The aim is to find the biaxial strain in the (0001) plane at which the density of Zr3CN2 (P-3m1) reaches 7.299 g/cm³, to within 0.020 g/cm³. This is answered with PBEsol calculations in VASP. The set of permitted settings is limited to -2, -1, 0, +1 and +2 %, and any run must use one of these.

The first run, at 0 %, gives 7.150 g/cm³. It is known that stretching a crystal usually lowers its density. With the present value too low, the search therefore moves to -1 %, which returns 7.242 g/cm³. The last two points, joined by a straight line, meet the target at around -1.6 %. Taking the nearest available setting, -2 %, the result is 7.336 g/cm³. Linear interpolation between the results for -2 % and -1 % reaches the target of 7.299 g/cm³ at about -1.6 %, which is not an available setting. Neither neighbour lies within tolerance, and the nearer result is that of -2 %, at 7.336 g/cm³.